Finding the share of N replaced by C at which Y2Sc2InN5 (I4/mmm) reaches a target lattice parameter c

The question addressed here is which share of N replaced by C brings the lattice parameter c of Y2Sc2InN5 (I4/mmm) to 23.4066 Å, to within 0.0090 Å, and it is answered by a series of PET-OMat-S calculations with UPET. The setup permits computations at 0, 4, 10 and 20 %, and no further settings are included in the series.

At 4 %, the starting point of the search, the result is 23.3796 Å. The first value is below the target, and to learn which direction to take, we perform a second run at 10 %, where the result is 23.4068 Å. That is close enough to the target, so the search stops at this point, having taken two runs. Interpolation between the results places the exact value of 23.4066 Å at about 9.96 %.